The pressure at which HfSiC2 (R3m) reaches a given density

We seek the pressure at which HfSiC2 (R3m) has a density of 7.45 g/cm³, to within 0.02 g/cm³, and determine it with PBE calculations in VASP 6.6.1. Only a discrete set of settings can be examined here, namely 0, 3, 6 and 9 GPa.

At 0 GPa, the starting point, the result is 7.21 g/cm³. The value so far is too low. Since pressure raises the density, the next setting lies on the side that corrects this, and it is 3 GPa. It gives 7.34 g/cm³. A straight line through the last two points meets the target at about 5.5 GPa. The nearest available setting, 6 GPa, yields 7.46 g/cm³. This lies within the tolerance of the target, so the search ends after three runs.